Pressure as a route to a target elastic constant C12 in Li2S (antifluorite)

To find the pressure that brings the elastic constant C12 of Li2S (antifluorite) to 59 GPa within 2 GPa, runs with PBEsol in Quantum ESPRESSO 7.5 are made at several settings. Runs could be performed at 0, 3, 6 and 12 GPa and at no other settings.

To begin with, a run at 0 GPa gives 20 GPa. With the first run placed at the extreme end of the range and its result too low, the search could only move in one direction. 6 GPa was therefore tried next, giving 41 GPa. A straight line through the last two runs reaches the target at about 11.1 GPa. The nearest available setting is 12 GPa, which gives 60 GPa. Since this is within the tolerance of the target value, the search was complete after three runs.